Picking a crystal by effective electron mass from among sheets that contain tellurium

Which of these 8 sheets that contain tellurium has an effective electron mass of 0.153 mₑ? We accept anything within 0.009 mₑ and check candidates one by one with LDA calculations in CP2K. The crystal structures were relaxed beforehand with PBE+D3(BJ), and these calculations start from those structures. Each candidate's minimum direct gap is already known from earlier calculations, and the table collects them:

```
candidate,form,minimum direct gap (eV)
InBi2SbTe6,single layer,0.9
BiSbTe3,3 layers,0.3
InBi2SbTe4S2,2 layers,0.6
Sb2Te3,single layer,0.8
In6TeSe4S,single layer,1.4
BiSbTe2Se,3 layers,0.3
In3TeSeS,2 layers,1.0
CuTe2Cl,single layer,1.0
```

Earlier results give a useful rule for sheets that contain tellurium: where the minimum direct gap is larger, the effective electron mass is mostly larger as well. We let this guide the choice.

The first candidate is Sb2Te3, which gives 0.117 mₑ. As the result falls short of the target, In3TeSeS, with a larger minimum direct gap of 1.0 eV, is calculated next and gives 0.152 mₑ. That settles it: this is the crystal we were looking for, found after two runs.